To see at which biaxial strain in the (11-20) plane InP (wurtzite) attains a volume per atom of 25.026 Å³, within 0.040 Å³, we run a sequence of calculations with PBEsol in Quantum ESPRESSO 7.5. It is worth stating the constraint explicitly: the only settings available for runs are -3, -2, -1 and 0 %.

A first run at 0 % yields 25.310 Å³. The value so far is too high. Since stretching a crystal usually gives it more volume, the next setting should lie on the side this indicates, and so we take -1 %, which gives 25.005 Å³. That meets the tolerance, and we can stop after two runs. Interpolated between the runs, the exact value of 25.026 Å³ would lie near -0.93 %.